# Screening crystals of three elements for a target effective electron mass

This search goes through 9 crystals of three elements, one at a time, until one shows an effective electron mass of 0.321 mₑ within 0.020 mₑ. Method: PBEsol in CP2K 2026.2. Before these runs, all structures were relaxed using r2SCAN. The candidates, with band gap as known from earlier calculations:

```
candidate,band gap (eV)
YAlO3 (Imma),4.32
KAgO (I4/mmm),1.48
GaI3O9 (P6_3),3.22
NaAuBr2 (R-3m),0.64
Bi4S3O3 (P2/m),0.39
SrHfO3 (I4/mcm),4.10
Sc4InN5 (R-3m),0.40
AlGa5N6 (R3),2.18
Cs2SnCl6 (Fm-3m),2.65
```

Guide for the choice: in earlier results for crystals of three elements, band gap and effective electron mass mostly rise together, a larger band gap with a larger effective electron mass. A first calculation for AlGa5N6 gives 0.193 mₑ. To raise the result, the next crystal has a larger band gap: GaI3O9, at 3.22 eV. Its calculation gives 0.779 mₑ. Following a straight line through the last two results, a band gap of about 2.41 eV should fit. Cs2SnCl6, with 2.65 eV, is the nearest remaining and gives 0.577 mₑ. Search closed without a match. The results so far and the search rule put the wanted band gap between 2.18 eV and 2.65 eV, but no untried candidate falls in that range. Closest: AlGa5N6, at 0.193 mₑ.